At which biaxial strain in the (001) plane does ScIn3N4 (Pm-3m) reach a minimum direct gap of 1.04 eV, within 0.02 eV? This is answered with PBEsol calculations in Elk. Only the settings -4.5, -3, -1.5 and 0 % are available for calculation.

The search starts at 0 %, which gives 0.75 eV. A value that is too low at the end of the range leaves only one direction open. This was the case for the first run. The next run used −3 %. The calculation gave 1.05 eV. This is within the tolerance. The search is complete. Interpolation between the runs puts exactly 1.04 eV at about −2.90 %.